Among 12 lead-doped crystals, we seek one whose substitution energy is 2.49 eV, to within 0.10 eV. Each candidate is calculated in turn with r2SCAN+rVV10, using the unnamed plane-wave code.

The table below lists the distance to the site's neighbours of the candidates, as obtained in earlier calculations.

| candidate | crystal structure | defect | mean distance to neighbours (Å) |
|---|---|---|---|
| TiSe2 | CdI2 type | Pb-doped, cell of 27 atoms | 2.781 |
| Ga3InS4 | P3m1 | Pb-doped, cell of 32 atoms | 2.676 |
| Cu3AsS4 | Pmn2_1 | Pb-doped, cell of 32 atoms | 2.799 |
| Sr4SnO6 | R-3c | Pb-doped, cell of 44 atoms | 2.194 |
| InCuO2 | R-3m | Pb-doped, cell of 28 atoms | 2.366 |
| AlAgS2 | P3m1 | Pb-doped, cell of 36 atoms | 2.715 |
| TiAl | P4/mmm | Pb-doped, cell of 32 atoms | 2.918 |
| SiBi4Te7 | P-3m1 | Pb-doped, cell of 48 atoms | 3.210 |
| Ti2Al2Cu2PtIr | P-4m2 | Pb-doped, cell of 32 atoms | 2.788 |
| Cd2Sn2Sb3P | C2 | Pb-doped, cell of 32 atoms | 2.829 |
| GeO2 | P4_2/mnm | Pb-doped, cell of 24 atoms | 2.083 |
| GaInSbAs | Pmm2 | Pb-doped, cell of 32 atoms | 2.859 |

The choice is guided by a tendency seen in earlier results for lead-doped crystals: a larger distance to the site's neighbours mostly goes with a lower substitution energy. Starting with Pb-doped Cu3AsS4, we obtain 0.97 eV. As the result is too low, we proceed to Pb-doped InCuO2, whose distance to the site's neighbours of 2.366 Å is smaller. The calculation gives 2.51 eV. This crystal is therefore the one sought, and the search ends here.